Finding the biaxial strain in the (001) plane that gives In2BiSbTe6 (R3m) the wanted strain normal to the plane

This section asks which biaxial strain in the (001) plane gives In2BiSbTe6 (R3m) a strain normal to the plane of -1.12 %, within 0.30 %. Each run is a SevenNet-0+D3(BJ) calculation in SevenNet. We can run calculations at -2, -1, +1 and +2 %, and at no other settings.

We start at +2 %, which gives -2.52 %. It is well established that a crystal that is stretched in a plane usually gets thinner across it. With the current value too low, the sensible next choice is -1 %, and it yields 1.29 %. A linear estimate through the two most recent results points to about +0.9 %. At +1 %, the nearest setting available, we get -1.28 %. This run meets the target. At +1 % we obtain -1.28 %, and the search ends after three runs.